Question: at which pressure does the mean nearest-neighbour distance of GeSb2Se4 (I-4m2) reach 2.72 Å, within 0.01 Å? Answered with PBEsol calculations in GPAW. Only the settings 0, 2, 4, 6 and 8 GPa are open for runs.

At 2 GPa the calculation gives 2.75 Å. So far the result is too high. Because pressure usually brings the atoms closer together, the search moves to 4 GPa. The result there is 2.73 Å. That is near enough to 2.72 Å, so the search ends after two runs.